Finding a wanted band gap among crystals that contain aluminium

Target: a band gap of 4.822 eV, within 0.100 eV. The candidates are 10 crystals that contain aluminium. Their band gap is calculated one by one with revPBE in GPAW. All structures had first been relaxed with PBEsol. The table below gives the known mean atomic mass of each candidate.

| candidate | structure | mean atomic mass (u) |
|---|---|---|
| MnAl4Co2Ni | Pmmm | 42 |
| Al2NiCu | P2/m | 44 |
| Al2O3 | C2/m | 20 |
| AlGaSbN | Pmm2 | 58 |
| YScAl2N4 | P4/mmm | 30 |
| NbAlSe2O2 | Cmmm | 52 |
| Al2InN3 | Cc | 35 |
| ScAlN2 | P-4m2 | 25 |
| Sc2AlBiO6 | P-6m2 | 42 |
| YAlGaN3 | P2_1 | 38 |

The candidates are crystals that contain aluminium. For such crystals that contain aluminium, earlier results link a higher mean atomic mass with a smaller band gap in most cases. The choice relies on this link.

Sc2AlBiO6 is calculated first. Its band gap is 2.007 eV.

The result is below the target. So a crystal with a lower mean atomic mass comes next: ScAlN2, at 25 u. It yields 2.172 eV.

Too low. The next pick is Al2O3, whose mean atomic mass is lower, at 20 u. The result is 4.752 eV.

This crystal is the one sought. The search ends.